# Selecting from crystals of space group P3m1 by minimum optical phonon frequency

The question is which of 12 crystals of space group P3m1 has a minimum optical phonon frequency of 94 cm⁻¹ within 3 cm⁻¹. To answer it, we calculate the minimum optical phonon frequency with PET-OMat-S in UPET 0.3.1, taking the candidates one by one. Before starting, we list the bulk modulus of each candidate, which is known from earlier calculations.

```
candidate    bulk modulus (GPa)
HfCrWC3                     263
Si5Ge5Sn2                    61
AlGa2PN2                    115
CoCuPdSn                     99
In2BSb2As                    48
TiTa2CrN4                   208
Si2Ge3C                      82
CoCuSe2                      57
NiAgAu4Sn6                   70
Co2IN                        65
ScIn4SbAs5N                  46
Mg2ZnCdSe4                   47
```

Among crystals of space group P3m1, a higher bulk modulus has mostly gone together with a higher minimum optical phonon frequency in earlier results. We use this trend to decide which candidate to try next.

For the first candidate, Mg2ZnCdSe4, the minimum optical phonon frequency comes to 32 cm⁻¹. Since the value is too low, the search turns to a higher bulk modulus, choosing TiTa2CrN4 (208 GPa). It gives 74 cm⁻¹. To raise the result, a candidate with a higher bulk modulus is selected: HfCrWC3 (263 GPa), giving 93 cm⁻¹. The result lies close enough to the target of 94 cm⁻¹, and this crystal is therefore the one sought.